**Locating the share of As replaced by Sb at which As2O3 (P2_1/c) attains a given density**

The aim of this series is to determine at which share of As replaced by Sb the density of As2O3 (P2_1/c) reaches 4.147 g/cm³, within 0.070 g/cm³. Calculations with PBE+D3(BJ) in Quantum ESPRESSO 7.5 are used to answer this. Runs are possible at 0, 37.5, 50, 75 and 100 % and at no other settings.

The initial run was made at 100 % and produced 5.603 g/cm³. The first run used the setting at one end of the range, and its value came out too high. That leaves only the settings on one side, so 50 % is tried next. It gives 5.109 g/cm³. The direction of the last step was correct, but its size was not sufficient. Proceeding further to 0 % gave 4.189 g/cm³. The tolerance is met, and the search is accordingly closed.